Selecting one of the crystals that contain arsenic by its effective electron mass

The task is to find, among 10 crystals that contain arsenic, one with an effective electron mass of 0.31 mₑ ± 0.02 mₑ. Candidates are calculated one after another with PBEsol in VASP.

The following values of minimum direct gap come from earlier calculations on the candidates.

| candidate | structure | minimum direct gap (eV) |
|---|---|---|
| YAs3O8 | Cm | 1.878 |
| Ga8As5P3 | P2 | 0.920 |
| NaAsSe2 | R3m | 1.233 |
| BaMg2As2 | P-3m1 | 1.480 |
| Cs4AsF | R-3m | 0.495 |
| NaAs | P2_12_12_1 | 0.642 |
| Al2GaIn3As3P3 | Cm | 0.941 |
| Rb3Ag3As2 | R-3m | 1.295 |
| AlIn5As3P3 | P3m1 | 0.300 |
| Si2As3PO14 | P1 | 2.692 |

Among crystals that contain arsenic, a larger minimum direct gap has mostly gone together with a larger effective electron mass in earlier results. The search uses this as a guide.

The first candidate is AlIn5As3P3, with an effective electron mass of 0.03 mₑ. Since the value is too low, the next crystal should have a larger minimum direct gap. The choice is NaAs, at 0.642 eV, and it yields 0.30 mₑ. This value satisfies the tolerance, and the search among the crystals stops with this one.